**Finding the share of Al replaced by Cu that gives Al (fcc) the wanted lattice parameter a**

The aim here is to find the share of Al replaced by Cu at which Al (fcc) has a lattice parameter a of 3.63 Å, within 0.02 Å. The calculations use PBEsol in VASP. Runs exist for 0, 25, 75 and 100 % and for no other settings.

A first calculation at 0 % comes out at 4.02 Å. An extreme setting was tried first. The value there is too high. Only one direction is left open. Setting 25 % is run next. It yields 3.89 Å. The last two points, joined by a straight line, hit the target at about 75 %. At 75 %, the nearest setting on offer, the result is 3.64 Å. That is within the tolerance, so the search stops here.

The table below lists every run from the text above, from first to last.

| share replaced (%) | a (Å) |
|---|---|
| 0 | 4.02 |
| 25 | 3.89 |
| 75 | 3.64 |